Aim: find among 12 crystals that contain indium one whose elastic constant C44 is 61 GPa, within 3 GPa. Candidates are run one by one with PBE in VASP. The mean nearest-neighbour distance of each candidate is known from earlier calculations:

| candidate | structure | mean nearest-neighbour distance (Å) |
|---|---|---|
| AlGaIn2P4 | P-42m | 2.443 |
| ScAl2InN4 | P3m1 | 1.973 |
| Na2LiInP2 | P-4m2 | 2.734 |
| AlIn3Sb3As | R3m | 2.678 |
| InSb | rock salt | 3.074 |
| In2Cd2O5 | P6_3/mmc | 2.189 |
| In2AsP | P3m1 | 2.610 |
| ScGa2InO6 | P-3m1 | 2.005 |
| ScInN2 | P-3m1 | 2.297 |
| Sc3In2N5 | I4/mmm | 2.253 |
| InBiN2 | R-3m | 2.434 |
| AlIn2As3 | P3m1 | 2.574 |

Previous results suggest that, for crystals that contain indium, the elastic constant C44 is mostly lower where the mean nearest-neighbour distance is larger. Candidates are picked with this in mind. Starting with In2AsP: 23 GPa. As the result is below the target, the next candidate should have a smaller mean nearest-neighbour distance. ScInN2, at 2.297 Å, comes out at 98 GPa. The last two results, joined by a straight line, point to a mean nearest-neighbour distance of about 2.451 Å. Running AlGaIn2P4 (2.443 Å), the nearest remaining, gives 50 GPa. Linear estimate from the last two results: a mean nearest-neighbour distance of about 2.410 Å. The closest remaining candidate is InBiN2, at 2.434 Å, which gives 63 GPa. That matches the target of 61 GPa. Search closed after four runs.